### Finding the biaxial strain in the (001) plane that gives GaRu (CsCl type) a chosen mean nearest-neighbour distance

The aim here is to find the biaxial strain in the (001) plane at which the mean nearest-neighbour distance of GaRu (CsCl type) reaches 2.5797 Å, to within 0.0010 Å. This was done with calculations using PET-OMAD-S in UPET. The calculations were limited to the settings -1.5, -0.75, 0, +0.75 and +1.5 %. Any answer therefore refers to one of these values rather than to a point in between.

I started at +0.75 %, which gives 2.5940 Å. It is known that stretching a crystal usually moves its atoms apart. As the result up to this point was too high, this pointed towards 0 %, which gave 2.5878 Å. A linear estimate based on the last two runs gives about −0.98 %. The nearest available setting is −0.75 %, and there the result is 2.5822 Å. The change was in the right direction but too small, so a run was made further along at −1.5 %, giving 2.5770 Å. Although 2.5797 Å falls between the results for the adjacent settings −1.5 % and −0.75 %, neither result is within the tolerance, so no suitable setting was found. The best available is −0.75 %, which gives 2.5822 Å. A linear estimate between the two places the target at about −1.11 %.